The minimum direct gap of SnS2 (CdI2 type) should reach 1.628 eV, within 0.010 eV. The strain along [11-20] under uniaxial stress needed for this is found from LDA calculations in Elk. The crystal structures were relaxed with PBE+D3(BJ) beforehand. Calculations are available only at the following settings: -3, -2, -1 and 0 %.

The search begins at 0 %, with a result of 1.434 eV. Since the first run sat at the edge of the available settings and fell short, the next run uses -2 % from the remaining side. The result is 1.633 eV. The result meets the target of 1.628 eV within the tolerance, so no further run is needed. The search took two runs.